At which biaxial strain in the (010) plane does the density of ZrNbRu2Si2 (Pm) come to 8.20 g/cm³, within 0.01 g/cm³? Calculations with PBEsol in VASP answer the question. A run is possible at -1, 0, +1 and +2 %, and at no setting in between or beyond.

The search begins at 0 %, which gives 8.15 g/cm³. The current value is too low, and stretching a crystal usually lowers its density. The search therefore continues with -1 %, where it finds 8.20 g/cm³. This lies within the tolerance, so the search stops.